The question was at which pressure the lattice parameter a of InP (zinc blende) comes to 5.78 Å, within 0.01 Å. I answered it by calculations with LDA in Quantum ESPRESSO 7.5. Runs are possible only at the following settings: 0, 1.5, 3 and 6 GPa.

The starting point was 0 GPa, where the result was 5.82 Å.

With the result too high, I relied on the fact that pressure usually shortens the lattice parameters. That points towards 3 GPa, which gave 5.75 Å.

The last two runs, joined by a straight line, suggest about 1.7 GPa. At 1.5 GPa, the nearest setting available, the result was 5.78 Å.

As this is within the tolerance, no further runs were needed. The search took three runs in total.